The aim is to find the strain along [001] under uniaxial stress for which TiN (rock salt) has a transverse strain of −0.29 %, to within 0.03 %. Calculations with PBEsol, carried out in the unnamed plane-wave code, serve this purpose. For this purpose, computations are limited to the values -2, -1, +1 and +2 %.

The first run, at −2 %, gives 0.33 %. It is known that a crystal that is stretched in one direction usually shrinks across it. As the value at this stage is too high, the search proceeds to −1 %, which gives 0.16 %. A straight line through the last two runs reaches the target at about +1.6 %. The nearest available setting is +2 %, which gives −0.29 %. The value falls within the accepted tolerance, which brings the search to an end after three runs.

The table that follows lists each run in the order in which it was made.

| strain (%) | transverse strain (%) |
|---|---|
| −2 | 0.33 |
| −1 | 0.16 |
| 2 | −0.29 |